Which of the crystals that contain barium has the wanted band gap

We look among 9 crystals that contain barium for one whose band gap is 3.138 eV, to within 0.050 eV. Each candidate is calculated separately with WC in GPAW. Before these calculations, the structures had been relaxed with HSE06.

For each candidate we already have the mean atomic mass:

| candidate | structure | mean atomic mass (u) |
|---|---|---|
| BaAl2O4 | P6_322 | 36 |
| BaTiO3 | R3m | 47 |
| BaGa2O4 | P6_322 | 49 |
| BaAlGaO4 | P6_3 | 43 |
| Ba2ZrTiO6 | P4mm | 51 |
| Ba2AlGa3O8 | P3 | 46 |
| BaZrO3 | cubic perovskite | 55 |
| CsBaI3 | Cmcm | 130 |
| Ba2Al3GaO8 | P3 | 40 |

The choice is guided by earlier results for crystals that contain barium, in which a higher mean atomic mass mostly meant a smaller band gap.

1. Starting with Ba2ZrTiO6, we get a band gap of 2.383 eV.
2. Too low, so we go to a lower mean atomic mass: BaAl2O4 (36 u), which gives 4.008 eV.
3. On a straight line through the last two points, the target needs a mean atomic mass of roughly 44 u. Nearest among those left: BaAlGaO4, at 43 u. It gives 3.610 eV.
4. Linear estimate from the last two results: a mean atomic mass of about 51 u. The closest remaining candidate is BaGa2O4 (49 u). Result: 3.128 eV.

BaGa2O4 gives 3.128 eV, which meets the target of 3.138 eV. That took four runs.